The task is to bring the band gap of GeO2 (rutile) to 1.75 eV, within 0.02 eV, by changing the biaxial strain in the (100) plane. Each run is a revPBE+D3(BJ) calculation in Quantum ESPRESSO. The available settings are -1, 0, +1 and +2 %. Runs at any other setting are not possible.

At +2 %, the first run gives 1.30 eV. The first run used the setting at one end of the range, and its result was too low. Only settings on one side remain. The next run uses +1 % and gives 1.41 eV. The last step went the right way, but not far enough. So we go on to 0 %. It gives 1.55 eV. A linear estimate puts the target at about −1.4 %. We choose the nearest setting, −1 %. The run gives 1.75 eV. This meets the target. The search is over after four runs.